## What biaxial strain in the (0001) plane gives Al4InAs2P3 (R3m) the minimum direct gap we are after

To find the biaxial strain in the (0001) plane at which Al4InAs2P3 (R3m) has a minimum direct gap of 1.669 eV (within 0.010 eV), I did a series of PBE runs with VASP. The set-up only allows runs at 0, +0.8, +1.6 and +2.4 %, so I can't check any intermediate values.

I started at +0.8 %, which gave 1.624 eV. Since the result is below the target and one run says nothing about the direction, I ran a second calculation at +1.6 %, which came to 1.563 eV. A linear estimate from the last two points puts the target at roughly +0.21 %, so the next run was at 0 %, the closest available setting, giving 1.672 eV. That falls within the tolerance, so no further runs were needed.